**The strain along [11-20] under uniaxial stress at which Zr3HfWC5 (R3m) reaches a given density**

For Zr3HfWC5 (R3m), the question is which strain along [11-20] under uniaxial stress brings the density to 9.782 g/cm³, within 0.010 g/cm³. Runs with PET-OMAD-S in UPET settle it. Only a discrete set of settings can be examined here, namely -3, -1.5, 0, +1.5 and +3 %.

A first calculation at 0 % yields 9.630 g/cm³.

It helps here to recall that stretching a crystal usually lowers its density. The value obtained so far is too low, so the next run uses -1.5 %, on the side this indicates, and yields 9.707 g/cm³.

A straight line through the last two points meets the target at about -3.0 %. The nearest available setting, -3 %, yields 9.787 g/cm³.

This lies within the tolerance of the target, so the search ends after three runs.